The question was which of 11 crystals of space group Aem2 that contain arsenic reaches a lattice parameter b of 8.379 Å within 0.030 Å, and we answered it by calculating one candidate at a time with r2SCAN in VASP. For each candidate the mean atomic mass was known beforehand, as the table shows.

| candidate | mean atomic mass (u) |
|---|---|
| CdPbAs2 | 117.36 |
| MgIn2SnAs4 | 84.04 |
| ZnGeAs2 | 71.96 |
| MgGa2SiAs4 | 61.44 |
| MgZnSn2As4 | 78.35 |
| CuAg2AsS4 | 60.31 |
| CdSiAs2 | 72.58 |
| GaInAs2 | 83.60 |
| Cd2GeSnAs4 | 89.48 |
| Al2Ga2SbAs2P | 62.00 |
| CdSnAs2 | 95.24 |

Among crystals of space group Aem2 that contain arsenic, a higher mean atomic mass has mostly gone with a larger lattice parameter b in earlier results, and this guides which candidate to try.

We started with Al2Ga2SbAs2P, which gives 8.124 Å. The result is under the target, so the next choice was MgZnSn2As4, with its higher mean atomic mass of 78.35 u. It gives 8.432 Å. The last two results, taken on a straight line, call for a mean atomic mass near 75.54 u, and the best match remaining, CdSiAs2 with 72.58 u, gives 8.221 Å. Taken together, the results so far and the rule guiding the search place the wanted crystal at a mean atomic mass between 72.58 u and 78.35 u, but none of the remaining untried candidates falls in that range. The closest result was that of MgZnSn2As4, at 8.432 Å, so the search ends here after three runs without a match.